**Choice of strain along [1-100] under uniaxial stress for a target mean nearest-neighbour distance in SiC (R3m)**

I ask at which strain along [1-100] under uniaxial stress the mean nearest-neighbour distance of SiC (R3m) reaches 1.859 Å, within 0.001 Å, and answer it with LDA calculations in VASP. For this question I am restricted to runs at -3, -2, -1 and 0 %.

The run at −1 % comes first and gives 1.868 Å.

I next try −2 %, because the current value is too high and stretching a crystal usually moves its atoms apart. The run gives 1.859 Å.

This meets the target of 1.859 Å within the tolerance, so no further run is needed.